Searching crystals that contain nitrogen for a given Young's modulus

There are 8 crystals that contain nitrogen to choose from. We look for one with a Young's modulus of 327.5 GPa, within 5.0 GPa, calculating one candidate at a time with PBE in VASP. The volume per atom of each candidate has been calculated before. The table that follows reports these results.

| candidate | structure | volume per atom (Å³) |
|---|---|---|
| AlGa2N3 | P-3m1 | 9.309 |
| GaIn3N4 | Pm-3m | 12.377 |
| Si2Ge3SnN8 | Pm | 12.542 |
| Zn2PbN2 | P-3m1 | 14.304 |
| InAlN2 | Pmn2_1 | 13.077 |
| B6As2PN3 | P31m | 9.529 |
| ScAlIn2N4 | Pmmm | 11.649 |
| ScInN2 | P4/nmm | 12.309 |

Among crystals that contain nitrogen, a larger volume per atom has in earlier results mostly gone together with a lower Young's modulus. The search draws on this tendency. The first candidate is InAlN2. Its Young's modulus comes out as 204.8 GPa. The next candidate, B6As2PN3, has a smaller volume per atom of 9.529 Å³, since the last result was too low. It gives 324.8 GPa. The target is reached with B6As2PN3, which gives 324.8 GPa.